The question considered is which biaxial strain in the (001) plane brings the volume per atom of TaNb2CN2 (Imm2) to 11.105 Å³, with a tolerance of 0.030 Å³. It is answered by MACE-MPA-0 calculations in MACE. Results exist for the settings -3, -1.5, 0, +1.5 and +3 % only. Intermediate settings were not computed.

The run at -3 %, the first of the series, gives 10.954 Å³.
As stretching a crystal usually gives it more volume, and the value obtained so far was too low, the search continued with 0 %. The result was 11.255 Å³.
From the last two points, a linear estimate puts the target at roughly -1.5 %. The nearest setting is -1.5 %, where the result is 11.110 Å³.
The target is reached at -1.5 %, where the result is 11.110 Å³, after three runs.